**A target change in volume per atom among point defects in crystals that contain selenium**

The question here is which of 12 point defects in crystals that contain selenium has a change in volume per atom of -0.5 %, within 0.1 %. The change in volume per atom is calculated for one candidate at a time with PBE+D3(BJ) in GPAW. The following table gives the distance to the site's neighbours of the candidates, taken from calculations made earlier.

| candidate | crystal structure | defect | mean distance to neighbours (Å) |
|---|---|---|---|
| TaMoSe4 | P-6m2 | Cl-doped, cell of 24 atoms | 2.5583 |
| Ga8Se5S3 | Cm | Cl-doped, cell of 32 atoms | 2.5961 |
| HfPtSe4 | P-3m1 | Sn-doped, cell of 24 atoms | 2.6830 |
| TaMoSeS3 | P3m1 | 8.33% As | 2.5344 |
| Hf2TeSeS2 | Pm | Nb-doped, cell of 24 atoms | 2.5256 |
| ZrSnSe3S | P3m1 | Br-doped, −1% biaxial strain in the (0001) plane, cell of 24 atoms | 2.8032 |
| ZrHfSnSe6 | P3m1 | Te-doped, cell of 36 atoms | 2.8733 |
| W3MoSe8 | Pmm2 | Te-doped, cell of 24 atoms | 2.7010 |
| GaInSe2 | P-6m2 | Mg-doped, cell of 32 atoms | 2.5656 |
| W3MoTe4Se4 | Pmm2 | 12.5% Bi | 2.8655 |
| MoSeS | P-3m1 | As-doped, cell of 36 atoms | 2.5282 |
| Sn2TeSeS2 | P3m1 | 12.5% Ga, +1% biaxial strain in the (0001) plane | 2.8322 |

Since, among point defects in crystals that contain selenium, the change in volume per atom has mostly been larger where the distance to the site's neighbours is larger, the workflow takes this into account when choosing the next candidate.

The first candidate is Te-doped W3MoSe8, whose change in volume per atom comes out as 1.5 %. Since the result lies above the target, a crystal with a smaller distance to the site's neighbours is taken next: Nb-doped Hf2TeSeS2, at 2.5256 Å, which gives -2.0 %. Following a straight line through the previous two results, the target should lie at a distance to the site's neighbours near 2.6008 Å. Of the crystals not yet calculated, Cl-doped Ga8Se5S3 (2.5961 Å) is closest, giving 1.0 %. The linear estimate from the last two results is a distance to the site's neighbours of about 2.5608 Å. Among those left, Cl-doped TaMoSe4 lies closest (2.5583 Å) and gives -0.5 %. Since the result lies within the tolerance around the target of -0.5 %, this crystal is the one sought, and the search is complete.